# Screening crystals that contain nitrogen for a target band gap

The question is which of 11 crystals that contain nitrogen has a band gap of 1.5 eV, within 0.1 eV. The band gap is calculated with PBE in FLEUR MaX-R8.1, one candidate after the other. The crystal structures were relaxed with PBEsol before these calculations.

Candidates and their known mean atomic mass:

| candidate | structure | mean atomic mass (u) |
|---|---|---|
| Hf2TiV2N5 | Immm | 58 |
| Zr2SN2 | P6_3/mmc | 49 |
| TaAlN2O | C2/m | 50 |
| ScAl5N6 | P3m1 | 22 |
| HfVCN | R3m | 64 |
| ScAl2InN4 | R-3m | 34 |
| Sc3InN4 | P4/mmm | 38 |
| ZrHf2CN2 | P3m1 | 81 |
| B2PN | R3m | 17 |
| Ca3TlN | Pm-3m | 68 |
| GaN | rock salt | 42 |

Among crystals that contain nitrogen, a higher mean atomic mass mostly goes with a smaller band gap. Earlier results show this, and the search uses it.

The first candidate is Sc3InN4. Its band gap comes out as 0.3 eV.

The result is below the target. Next is ScAl5N6, whose mean atomic mass is lower, at 22 u. It gives 3.1 eV.

A straight line through the last two results points to a mean atomic mass of about 31 u. So ScAl2InN4, with 34 u, is next. This gives 1.5 eV.

Done. ScAl2InN4 gives 1.5 eV, which meets the target. Total: three runs.